Which of 12 crystals of four elements has a band gap of 0.67 eV, within 0.10 eV? We calculate the band gap for one candidate at a time, using LDA in Quantum ESPRESSO 7.5. The crystal structures were relaxed with r2SCAN before these calculations. Below is the known mean atomic mass for each candidate.

```
candidate           mean atomic mass (u)
BaSrZr2O6 (Imm2)                   50.34
TiNb2MoS8 (Pm)                     48.84
Be3CdSeS3 (Amm2)                   39.32
CaHfAl2O6 (P4/mmm)                 36.85
Nb3GeSnC3 (Pmm2)                   63.26
ZnHgTeSe (R3m)                    118.14
ZrTaCN (R-3m)                      74.55
ZnH2SO5 (P-1)                      19.94
HfTiCN (Pm)                        63.09
Ba2TiPbO6 (Pmm2)                   62.57
Ag4SiGeS6 (P1)                     60.38
Ca2H3NO6 (P-62m)                   16.10
```

Earlier results for crystals of four elements show a trend. Those with a higher mean atomic mass mostly have a smaller band gap. I used this to choose the next candidate. For Be3CdSeS3, the first candidate, we get 1.49 eV. Since the result is too high, we look for a higher mean atomic mass. BaSrZr2O6 has 50.34 u. Its result is 3.41 eV. With BaSrZr2O6, we got further from the target. This does not fit the rule of thumb. The mean atomic mass is only part of the story. The search continues. Since the result is too high, we look for a higher mean atomic mass. ZnHgTeSe has 118.14 u. Its result is 0.00 eV. The result is below the target. The next candidate should have a lower mean atomic mass. We choose ZrTaCN, at 74.55 u. It gives 0.00 eV. This is too low. So we pick a crystal with a lower mean atomic mass: HfTiCN, with 63.09 u. It gives 0.00 eV. The value is too low, so the next crystal needs a lower mean atomic mass. We try Ag4SiGeS6 (60.38 u) and get 0.70 eV. It meets the target within the tolerance. The search needed six runs to find this crystal.